For ScAl3C3 (P6_3/mmc), the biaxial strain in the (0001) plane is to be found at which the volume per atom equals 11.784 Å³ within 0.020 Å³. To this end, a series of calculations is performed in UPET with PET-OMAD-S. Runs were possible at 0, +0.75, +1.5 and +2.25 % only, and the discussion below is confined to these settings.

The first calculation, at 0 %, gives 11.507 Å³. At +0.75 %, the calculation gives 11.640 Å³. This setting was selected because the preceding value was too low and because stretching a crystal usually gives it more volume. Drawing a straight line through the two most recent results, the target would be met at approximately +1.56 %. The calculation is therefore made at +1.5 %, the nearest available setting, and gives 11.775 Å³. With 11.775 Å³ at +1.5 %, the target of 11.784 Å³ is met, and the search ends after three runs.